Aim: to find which of 11 crystals of space group C2/m has a mean nearest-neighbour distance of 2.64 Å, within 0.03 Å. The mean nearest-neighbour distance is calculated with rev-vdW-DF2 in CP2K 2026.2, one candidate at a time. Known mean atomic mass of the candidates:

| candidate | mean atomic mass (u) |
|---|---|
| TiSnSe4 | 80 |
| PtMoS4 | 70 |
| LiInO | 46 |
| Hf4ZnAl6Ag | 87 |
| Ta3NbC2 | 110 |
| Nb2Mo3 | 95 |
| Pb6Te2SeS3 | 139 |
| Hf2Ta3 | 180 |
| As2S3 | 49 |
| NbS2Cl2 | 46 |
| NbSnSe4 | 88 |

Among crystals of space group C2/m, earlier calculations indicate that a higher mean atomic mass usually goes with a larger mean nearest-neighbour distance, and the search is guided accordingly. The first candidate is Hf2Ta3, and its mean nearest-neighbour distance comes out at 2.86 Å. Too high. Moving to a lower mean atomic mass, the search takes Pb6Te2SeS3, whose mean atomic mass is 139 u, and obtains 3.08 Å. The result for Pb6Te2SeS3 moved away from the target, contrary to the working rule, so the mean atomic mass is not all that counts. The search continues. Since the value lies above the target, Hf4ZnAl6Ag is chosen for its lower mean atomic mass of 87 u. Its result is 2.76 Å. Linear estimate from the last two results: a mean atomic mass of about 68 u. The closest candidate left is PtMoS4, at 70 u, which gives 2.42 Å. The last two results, taken on a straight line, point to a mean atomic mass of about 81 u. The next candidate is therefore TiSnSe4 (80 u), giving 2.62 Å. The result matches the target of 2.64 Å, so this crystal is the one looked for, found after five runs.